Take 9 crystals that contain aluminium. We look for an effective hole mass of 0.169 mₑ, with a tolerance of 0.040 mₑ. We calculate one crystal after another with PBEsol in GPAW. First, the known values. Earlier calculations give each candidate's band gap, as listed here.

| candidate | structure | band gap (eV) |
|---|---|---|
| Al2Cu2SeS3 | C2 | 1.472 |
| Al6As5P | Cm | 1.327 |
| Al2SiSnO6 | R3 | 1.987 |
| CaAlBiO | P6_3mc | 0.699 |
| Al10Sb3As2P5 | Pm | 0.600 |
| Al6Sb3As2P | P31m | 0.323 |
| Al5As4P | Imm2 | 1.291 |
| HfAl2PbO6 | R32 | 2.277 |
| AlCd2AgTe4 | I-42m | 0.873 |

Earlier results for crystals that contain aluminium show a trend. Those with a larger band gap mostly have a larger effective hole mass. We use this to guide the choice.

The first candidate is Al6As5P. Its effective hole mass comes out at 0.250 mₑ.

Too high. We move to Al5As4P, whose band gap is smaller at 1.291 eV. That gives 0.412 mₑ.

That is a step back. Al5As4P moved away from the target, against the trend. So the band gap alone does not decide it. Since the result exceeds the target, the next candidate is chosen with a smaller band gap. This is AlCd2AgTe4, with a band gap of 0.873 eV, and its calculation yields 0.224 mₑ.

Fit a line through the two latest results. It suggests a band gap of roughly 0.751 eV. Among the rest, CaAlBiO is closest with 0.699 eV. That gives 0.186 mₑ.

That result falls inside the tolerance. The search ends here with this crystal, after four runs.